Matching a target volume per atom within a set of crystals that contain oxygen

Sought: which of 11 crystals that contain oxygen has a volume per atom of 15.2 Å³, within 0.2 Å³. The volume per atom is calculated with PBE+U in VASP, one candidate at a time. Listed below is the mean atomic mass of each candidate, known beforehand.

| candidate | mean atomic mass (u) |
|---|---|
| SrCrGeO5 (C2/c) | 36.5 |
| Mn2NiCu3O6 (C2/m) | 37.9 |
| Ca3GaFeO6 (R-3c) | 31.1 |
| Na2V3SbO8 (C2/m) | 32.0 |
| V2TlAgO6 (C2/c) | 51.0 |
| Mg2NiRhO5 (Cc) | 32.2 |
| CaVSb2O6 (R3) | 43.1 |
| EuTiGe3O9 (P-6c2) | 40.1 |
| SrYNi2O5 (P4/mmm) | 41.5 |
| Ca2CrGeO5 (Cm) | 31.6 |
| CrNiSiO5 (C2/c) | 27.3 |

Earlier results for crystals that contain oxygen show that those with a higher mean atomic mass mostly have a larger volume per atom. This was used to guide the choice.

The first candidate is Na2V3SbO8, with a volume per atom of 12.6 Å³.

Too low. Next comes CaVSb2O6, whose mean atomic mass is higher (43.1 u). Result: 15.3 Å³.

This crystal is the one sought, and the search ends.